Electronic permittivity across crystals that contain scandium: finding a match to the target

Here 11 crystals that contain scandium are screened for an electronic permittivity of 5.87, with a tolerance of 0.10, by calculating one candidate after the other with r2SCAN in the unnamed plane-wave code. The crystal structures were relaxed beforehand with PBEsol. Earlier calculations already give the band gap for every candidate, as listed here:

```
candidate          band gap (eV)
ScGaN2 (P3m1)              2.683
ScAlN2 (R-3m)              1.195
Sc2Al3GaN6 (C2/m)          2.177
ScInN2 (C2/m)              1.881
Sc3GaN4 (C2/m)             0.970
ScAl3Ga2N6 (Cm)            3.615
ScTlS2 (P6_3/mmc)          1.136
ScInN2 (R-3m)              2.314
Sc3Ga2InN6 (C2/m)          2.064
ScAlN2 (R3m)               3.475
MgScGaSnN4 (Pm)            1.684
```

For crystals that contain scandium, earlier results show that the electronic permittivity is mostly lower where the band gap is larger, so the search follows that trend.

The first candidate is ScAlN2 (R-3m), and its electronic permittivity comes out at 7.10. As the result lies above the target, the search continues with ScInN2 (C2/m), where the band gap is larger at 1.881 eV, and obtains 8.36. For ScInN2 (C2/m) the value went the wrong way despite the rule of thumb, which shows that the band gap alone does not decide the outcome. Even so, the search goes on. As the result lies above the target, the search continues with ScAlN2 (R3m), where the band gap is larger at 3.475 eV, and obtains 5.44. As the result lies below the target, the search continues with ScGaN2, where the band gap is smaller at 2.683 eV, and obtains 5.92. That matches the target of 5.87, and the search ends after four runs.